# Biaxial strain in the (100) plane as a route to a target Fermi velocity in ZrTiCu2 (Amm2)

At which biaxial strain in the (100) plane does the Fermi velocity of ZrTiCu2 (Amm2) reach 1.96 ×10⁵ m/s, within 0.01 ×10⁵ m/s? Calculations with PBEsol in GPAW answer this. Runs can only be done at -1.6, -0.8, 0, +0.8 and +1.6 %.

The search starts at -1.6 %. The result is 1.83 ×10⁵ m/s. The first result, from a setting at the edge of the range, falls short of the target. What is left lies on one side of that setting. The run with 0 % follows, and its result is 1.92 ×10⁵ m/s. By a linear estimate from the last two runs, the target lies at about +0.71 %. The next run uses the nearest setting, +0.8 %, and gives 1.96 ×10⁵ m/s. This is within the tolerance. The search is complete.